This search goes through 10 crystals of four elements looking for a minimum direct gap of 3.03 eV, within 0.08 eV. We run PBE0 in PySCF on one candidate at a time. All geometries come from an earlier relaxation with PBEsol.

Here is the mean atomic mass of each candidate, which we already know:

| candidate | structure | mean atomic mass (u) |
|---|---|---|
| ZnCdHgS3 | P3m1 | 79.1 |
| ZnCdTeSe | P3m1 | 96.1 |
| ScInBN3 | P3m1 | 35.4 |
| Al3SbAsP | Cm | 51.4 |
| Cd4TeSeS2 | P3m1 | 90.0 |
| Al2GaAsP2 | P3m1 | 43.4 |
| AlInAsP | Pmm2 | 61.9 |
| CdHgSnS4 | I-4 | 80.0 |
| AlIn2SbP2 | Imm2 | 73.4 |
| ScAlInN3 | P3m1 | 38.1 |

For crystals of four elements, past results suggest that a smaller minimum direct gap usually comes with a higher mean atomic mass. We pick candidates with that in mind.

Starting with ScInBN3, we get a minimum direct gap of 3.31 eV. To bring the value down to the target, we chose a crystal with a higher mean atomic mass, namely Al2GaAsP2 at 43.4 u. The result is 3.06 eV. This is the one we were looking for, found after two runs.